Aim: to find the biaxial strain in the (10-10) plane at which the mean nearest-neighbour distance of Al2CuAg (P-6m2) reaches 2.6427 Å, within 0.0010 Å. Method: r2SCAN+rVV10 calculations in the unnamed code. The available settings are limited to 0, +1, +2 and +3 %, and each run uses one of these.

The first run is made at 0 % and gives 2.6138 Å. The current result is too low. It is known that stretching a crystal usually moves its atoms apart, so the search moves to +1 %, where the value is 2.6243 Å. Drawing a straight line through the two latest results puts the target near +2.8 %, so the next run is at +3 %. It gives 2.6433 Å. This is within the tolerance, and the search ends.